**PdSe2 (P2_1/c): biaxial strain in the (010) plane required for a target volume per atom**

At what biaxial strain in the (010) plane does the volume per atom of PdSe2 (P2_1/c) come to 21.7 Å³, within 0.1 Å³? This is settled by calculations with r2SCAN+rVV10 in VASP. Calculations are available only at -3, -2, -1 and 0 %.

The first run, at -2 %, gives 21.3 Å³. The result is too low, and because stretching a crystal usually gives it more volume, the search moves to -1 %, where the value is 21.6 Å³. With this value inside the tolerance, no further runs are needed.